Matching a required lattice parameter a within a set of crystals with the rutile structure

This search looked for a crystal among 14 crystals with the rutile structure whose lattice parameter a was 6.15 Å to within 0.09 Å. Each candidate was calculated separately with r2SCAN in VASP 6.6.1.

The table below gives the known mean atomic mass of each candidate.

\begin{tabular}{lr}
\hline
candidate & mean atomic mass (u) \\
\hline
SiSe2 & 62.01 \\
PtF2 & 77.69 \\
CaI2 & 97.96 \\
MnF2 & 30.98 \\
CaBr2 & 66.63 \\
Cs2O & 93.94 \\
PdF2 & 48.14 \\
NiF2 & 32.23 \\
MoSe2 & 84.63 \\
Ru2N & 72.05 \\
MgCl2 & 31.74 \\
TiH2 & 16.63 \\
IrSe2 & 116.72 \\
NbO2 & 41.63 \\
\hline
\end{tabular}

Among crystals with the rutile structure, a higher mean atomic mass had mostly gone with a larger lattice parameter a in earlier results, and the choice was guided by this.

PdF2 was calculated first and gave 4.76 Å. Being too low, the value called for a crystal with a higher mean atomic mass. MoSe2, at 84.63 u, was chosen and gave 6.16 Å. This crystal was within the tolerance of the target, and the search ended after two runs.